**Selecting crystals of two elements by their minimum direct gap: a worked example**

The question is which of 13 crystals of two elements reaches a minimum direct gap of 1.286 eV, to within 0.200 eV. Each candidate is calculated separately with HSEsol, using VASP 6.6.1. The structures used here are not relaxed with the same method. They were relaxed earlier with PBEsol. The following table shows each candidate with its known mean atomic mass.

```
candidate	mean atomic mass (u)
OsSi (P2_13)	109
TiO2 (C2/m)	27
Y2O3 (P-3m1)	45
SnF2 (P2_12_12_1)	52
PtS (P4_2/mmc)	114
RuP2 (Pnnm)	54
Na3Bi (P6_3/mmc)	69
CdTe (P6_3mc)	120
NaF (rock salt)	21
PbF2 (P2_12_12_1)	82
CdS (wurtzite)	72
SrH2 (fluorite)	30
Na2O (Pn-3m)	21
```

The choice is guided by earlier results for crystals of two elements. In these, the crystals with a higher mean atomic mass mostly have a smaller minimum direct gap.

The first candidate is SnF2. Its minimum direct gap comes out as 4.817 eV. The value exceeds the target, so a crystal with a higher mean atomic mass comes next. For OsSi, with 109 u, the result is 1.191 eV. The result lies within the tolerance around the target, which makes this crystal the answer to the search.